This memo describes a search for the strain along [100] under uniaxial stress at which Al5Ni (C2/m) has a volume per atom of 14.82 Å³, within 0.01 Å³. Each run is a calculation with PBE in CP2K. Runs are possible at -4.5, -3, -1.5 and 0 % and at no other setting.

The first run, at -4.5 %, gives 14.77 Å³. So far the result is too low. It is known that stretching a crystal usually gives it more volume, and this points to -3 % as the next setting. That run gives 14.82 Å³. That is within the accepted range of the target, so the search finishes here.